Target: a volume per atom of 13.286 Å³ for SrZrO3 (cubic perovskite), within 0.030 Å³. The setting varied is pressure, and the volume per atom is calculated with LDA using VASP 6.6.1. Runs are available only at 0, 2.5, 5 and 7.5 GPa.

First, at 0 GPa: 13.814 Å³.

Current result: too high. It is known that pressure lowers the volume per atom. That points to 5 GPa, which gives 13.448 Å³.

A straight line through the last two runs reaches the target at about 7.2 GPa. The nearest available setting is 7.5 GPa, which gives 13.283 Å³.

Result within tolerance: 7.5 GPa, giving 13.283 Å³. Runs made: three runs.